### Search among crystals that contain potassium for a target band gap

Which of 8 crystals that contain potassium has a band gap of 0.477 eV, within 0.080 eV? To answer this, I calculated the band gap of one candidate after another with LDA in CP2K 2026.2.

For reference, the candidates and their formation energy, known from earlier calculations, are:

| candidate | formation energy (eV/atom) |
|---|---|
| KCdCO3F (P-6m2) | −1.9087 |
| CsKMgTe2 (P-4m2) | −0.7132 |
| KNa5Sb2 (P3m1) | −0.4470 |
| KAl9Co2 (P6/mmm) | −0.3373 |
| KLaSn2O6 (I-42m) | −2.3247 |
| K2Te3 (Pnma) | −0.7282 |
| RbKAlAgF6 (F-43m) | −2.9640 |
| K3Na5S4 (P-43m) | −1.1254 |

Earlier results for crystals that contain potassium show that those with a higher formation energy mostly have a smaller band gap. I used this to guide the choice of the next candidate. The band gap of CsKMgTe2, the first candidate, is 1.141 eV. Because this is too high, I picked KAl9Co2 next, with a higher formation energy (−0.3373 eV/atom). The calculation yields 0.000 eV. From a linear estimate based on the last two results, the target corresponds to a formation energy near −0.4944 eV/atom. The closest remaining candidate is KNa5Sb2, with −0.4470 eV/atom. Its result is 0.431 eV. This crystal is therefore the one I was looking for.